Calculations with MACE-MPA-0 in MACE were used to find the biaxial strain in the (111) plane at which the maximum zone-centre phonon frequency without LO shift of ZrN (rock salt) is 414 cm⁻¹, within 1 cm⁻¹. The setting can only take the values -2.4, -1.6, -0.8 and 0 %.

First run, at -2.4 %: 440 cm⁻¹. Result of the first run is too high, and it was taken at the outermost setting. The search therefore continues on the only side left, with -1.6 %, giving 431 cm⁻¹.

A straight line through the last two runs hits the target at about -0.09 %. The nearest available setting is 0 %, which gives 413 cm⁻¹. This meets the target within the tolerance. Total: three runs.